Here we search 11 elemental crystals for a Drude plasma energy of 8.1 eV within 0.2 eV. We run PW91 calculations in SIESTA, one candidate after the other. The table below lists the Fermi velocity of each candidate, taken from earlier calculations.

| candidate | structure | mean Fermi velocity (×10⁵ m/s) |
|---|---|---|
| Na | bcc | 11.19 |
| Na | C2/m | 10.38 |
| Zn | hcp | 14.69 |
| Pt | fcc | 4.10 |
| Na | fcc | 11.06 |
| Na | hcp | 11.05 |
| Si | I4_1/amd | 12.66 |
| Au | fcc | 13.67 |
| Ir | fcc | 7.62 |
| Al | fcc | 15.01 |
| Al | I4_1/amd | 13.61 |

For elemental crystals, earlier results give a useful rule: the Fermi velocity and the Drude plasma energy mostly rise together, so a higher Fermi velocity points to a higher Drude plasma energy. We let this guide the search. Our first calculation is for Na (C2/m), with a result of 6.1 eV. To bring the result up, we pick a crystal with a higher Fermi velocity, namely Al (I4_1/amd) at 13.61 ×10⁵ m/s. The calculation gives 12.3 eV. Fitting a straight line through the last two points, we aim for a Fermi velocity of about 11.42 ×10⁵ m/s. That leads us to Na (bcc) (11.19 ×10⁵ m/s), which gives 6.2 eV. Drawing a straight line through the two latest results, we expect the target at a Fermi velocity of about 11.94 ×10⁵ m/s. We take Si, at 12.66 ×10⁵ m/s, and obtain 10.4 eV. After four runs, the search ends without a match. The results so far, together with the rule that guided the search, place the wanted crystal at a Fermi velocity between 11.19 ×10⁵ m/s and 12.66 ×10⁵ m/s, but none of the untried candidates falls in that range. The closest result was that of Na (bcc), at 6.2 eV.